### Among crystals of space group Fm-3m that contain oxygen, a crystal with the wanted band gap

We want to find which of 9 crystals of space group Fm-3m that contain oxygen has a band gap of 1.30 eV, within 0.09 eV. We calculate the band gap for one candidate at a time with AM05 in VASP.

From earlier calculations, I already know the volume per atom of every candidate:

| candidate | volume per atom (Å³) |
|---|---|
| Ba2ZrTiO6 | 13.579 |
| PbAsO3 | 12.398 |
| TiTaGe2O6 | 12.028 |
| ZrSnPb2O6 | 13.831 |
| Ba2MgWO6 | 13.221 |
| Sr2TaGaO6 | 12.304 |
| ScPb2SbO6 | 13.209 |
| Mg2HfTiO6 | 12.070 |
| GeAsO3 | 11.541 |

The choice follows a trend from earlier results. In crystals of space group Fm-3m that contain oxygen, the band gap is mostly larger when the volume per atom is larger.

1. Our first calculation treats GeAsO3 and gives a band gap of 0.67 eV.
2. Since the last value is too low, the next candidate is Mg2HfTiO6, with a larger volume per atom of 12.070 Å³. We obtain 1.27 eV.

That is close enough to 1.30 eV, and the search ends with this crystal.